**Screening of crystals of space group C2/m for a target refractive index**

One of 10 crystals of space group C2/m is to be identified whose refractive index comes to 2.469, within 0.030. The candidates are calculated in turn with PBEsol in VASP.

From earlier calculations, the band gap of the candidates is as follows.

| candidate | band gap (eV) |
|---|---|
| Li4BrCl3 | 5.466 |
| NaLi3C2O6 | 4.266 |
| Mg3ZnS4 | 1.659 |
| Sr2PtTeO6 | 1.929 |
| VInO4 | 2.901 |
| Na3YIn2S6 | 2.034 |
| Ta2CdO6 | 3.665 |
| CaMgSe2 | 2.058 |
| ScGa2Cu3O6 | 1.456 |
| Na2LiRh3O6 | 1.210 |

In earlier results for crystals of space group C2/m, the band gap and the refractive index mostly move in opposite directions, a larger band gap corresponding to a lower refractive index. This trend directs the search.

1. Starting with Na3YIn2S6, one obtains 2.426.
2. Too low a result calls for a smaller band gap. The candidate Sr2PtTeO6, at 1.929 eV, gives 1.977.
3. Contrary to expectation, the calculation for Sr2PtTeO6 moves the result away from the target. The band gap is therefore not decisive by itself. The search is continued. Being below the target, the result points to a crystal with a smaller band gap. For Na2LiRh3O6, with 1.210 eV, the calculation gives 2.634.
4. A straight line through the two latest results reaches the target at a band gap near 1.391 eV. With 1.456 eV, ScGa2Cu3O6 is the nearest remaining candidate and gives 2.460.

With 2.460, ScGa2Cu3O6 satisfies the target, and the search is complete after four runs.